We searched 14 crystals of space group Imm2 for one with a shear modulus of 12.9 GPa, within 3.0 GPa, calculating the shear modulus of each candidate in turn with SevenNet-0+D3(BJ) in SevenNet 0.13.0. Earlier calculations had given the formation energy for every candidate. The values were as follows.

| candidate | formation energy (eV/atom) |
|---|---|
| TaNbP2 | -1.0013 |
| Mg2HgSeS2 | -0.9966 |
| Ti2SiSnO8 | -2.6109 |
| Hf2SiSnO8 | -2.8451 |
| BaSrCuO3 | -2.1069 |
| Mo2TeS3 | -0.8417 |
| WMo3Se2S6 | -0.9476 |
| In5Sb4As | -0.0574 |
| ZnCd2O3 | -1.1746 |
| Al2Ga2InP5 | -0.4259 |
| GaIn6As6P | -0.1821 |
| Zn5SeS4 | -0.8302 |
| TaNbN2 | -1.1100 |
| Zr2SiSnO8 | -2.7148 |

For crystals of space group Imm2, earlier results had shown that the formation energy and the shear modulus mostly moved in opposite directions, with a higher formation energy giving a lower shear modulus. We relied on this when choosing.

We started with Hf2SiSnO8, which gave 91.3 GPa.

With the result too high, we chose ZnCd2O3, whose formation energy of -1.1746 eV/atom was higher. Its calculation gave 21.8 GPa.

A linear estimate from the last two results placed the target near a formation energy of -0.9607 eV/atom. The closest remaining candidate was WMo3Se2S6 (-0.9476 eV/atom), which gave 26.7 GPa.

Against expectation from the rule of thumb, the value for WMo3Se2S6 moved away from the target, so other factors besides formation energy played a part. The search was continued. Because the last result was too high, Zn5SeS4, with a higher formation energy of -0.8302 eV/atom, was calculated next and gave 28.6 GPa.

Zn5SeS4 did not follow the rule of thumb, and its result ended further from the target. The formation energy therefore did not fully decide the outcome, and we carried on. Since the value was too high, the next candidate had a higher formation energy. This was Al2Ga2InP5, with a formation energy of -0.4259 eV/atom, and it gave 28.0 GPa.

That was too high, so a crystal with a higher formation energy came next: In5Sb4As, whose formation energy was -0.0574 eV/atom. It gave 11.8 GPa.

This was the crystal in question, found after six runs.